## Searching crystals that contain indium for a given volume per atom

I ask which of 13 crystals that contain indium has a volume per atom of 11.1 Å³, within 0.7 Å³, and calculate the volume per atom for one candidate at a time with MACE-MPA-0 in MACE.

I list the candidates with their mean atomic mass, which is known in advance.

| candidate | structure | mean atomic mass (u) |
|---|---|---|
| In3Cu2Ag5 | Pm | 101.09 |
| Sc2GaInN4 | P2/m | 41.31 |
| In3Pt2 | P-3m1 | 146.92 |
| GaInAs2 | P4/mmm | 83.60 |
| GaIn5As6 | Cm | 91.11 |
| Ga3In2As5 | I-4m2 | 81.34 |
| ZnIn2Se4 | Aem2 | 87.27 |
| InCoCu | P6_3/mmc | 79.10 |
| In4PIO4 | C2/m | 68.11 |
| Mg2Al3InO8 | Cm | 26.60 |
| GaIn5N6 | Pmm2 | 60.66 |
| InAg3O2 | Pmma | 78.40 |
| InSbS4 | Cmmm | 60.80 |

Earlier results for crystals that contain indium show that those with a higher mean atomic mass mostly have a larger volume per atom, and I use this to guide the choice.

InSbS4 comes first and gives 24.2 Å³.

Too high. I therefore pick Mg2Al3InO8, whose mean atomic mass is lower at 26.60 u, and obtain 10.7 Å³.

The search is complete after two runs, since this is the crystal sought.